The task: among 13 sheets that contain gallium, find one with a band gap of 1.154 eV, give or take 0.090 eV. Each candidate is calculated separately with PBE+D3(BJ), using the unnamed code.

We start from the mean nearest-neighbour distance of the candidates, which earlier calculations provide:

| candidate | form | mean nearest-neighbour distance (Å) |
|---|---|---|
| Ga3SeS2 | single layer | 2.3689 |
| Li3AlGa2S6 | 3 layers | 2.3252 |
| ZnGa2S4 | 2 layers | 2.2838 |
| Ga2SeS | 2 layers | 2.3936 |
| Ga3Te2Se | single layer | 2.5202 |
| GaInTe2 | single layer | 2.6963 |
| GaInSe2 | parallel, Se over Se | 2.5708 |
| GaInTeSe | 3 layers | 2.6380 |
| GaInSe3 | 2 layers | 2.5069 |
| AlGa2In3Se3S3 | 3 layers | 2.4901 |
| GaTeCl | single layer | 2.3465 |
| TaGaTe4 | 2 layers | 2.7755 |
| GaS | 4 layers | 2.3413 |

Among sheets that contain gallium, a larger mean nearest-neighbour distance has mostly gone with a smaller band gap in earlier results, which tells us where to look. Our first calculation is for Ga3SeS2, and it gives a band gap of 2.212 eV. That's above the target. Next is GaInSe2, whose mean nearest-neighbour distance is larger at 2.5708 Å, and it gives 1.209 eV. So this crystal is the one we were looking for.